### On the share of As replaced by P at which Ga7Sb3As4 (R3) attains a set lattice parameter a

Sought: the share of As replaced by P at which the lattice parameter a of Ga7Sb3As4 (R3) reaches 10.666 Å, within 0.010 Å. This is answered by calculations with PET-OMAD-S in UPET. Runs can be performed at the following settings only: 0, 25, 50, 75 and 100 %.

The search begins at 0 %, which gives 10.942 Å.

The result from the first run, made at one end of the settings, is too high. The search is thus confined to one side, and 50 % follows. The value obtained is 10.802 Å.

The last two runs, joined by a straight line, point to about 99 %. At 100 %, the nearest available, 10.672 Å is obtained.

The target is reached within the tolerance, and the search is stopped.